At what strain along [0001] under uniaxial stress does Ga2SbAs (R3m) have a volume per atom of 27.033 Å³, to within 0.050 Å³? I find out with calculations in MACE, using MACE-MPA-0. For this question I am restricted to runs at -3, -1.5, 0, +1.5 and +3 %.

The run at 0 % comes first and gives 26.800 Å³.

The value so far is too low. Since stretching a crystal usually gives it more volume, I move to +3 %, which gives 27.297 Å³.

Drawing a straight line through the two latest results, I expect the target at roughly +1.4 %. The nearest setting I can use is +1.5 %. It gives 27.044 Å³.

This result lies close enough to 27.033 Å³, and the search ends after three runs.